This section determines the share of Rh replaced by Ir for which RhSbSe (P2_13) attains a density of 9.8 g/cm³, to within 0.1 g/cm³, using PBEsol calculations in VASP. It should be kept in mind that the runs are restricted to the settings 0, 25, 50, 75 and 100 %.

Starting at 25 %, the calculation returns 9.2 g/cm³. With the value below the target and only one run available, it is not clear in which direction to proceed, so the setting is tried at 0 % as well. This gives 8.6 g/cm³. A straight line through the last two results reaches the target at about 50 %. The nearest available setting is 50 %, which gives 9.8 g/cm³. This is within the tolerance, and the search ends here after three runs.

The table below lists all of the runs described above, in the order in which they were carried out.

| share replaced (%) | density (g/cm³) |
|---|---|
| 25 | 9.2 |
| 0 | 8.6 |
| 50 | 9.8 |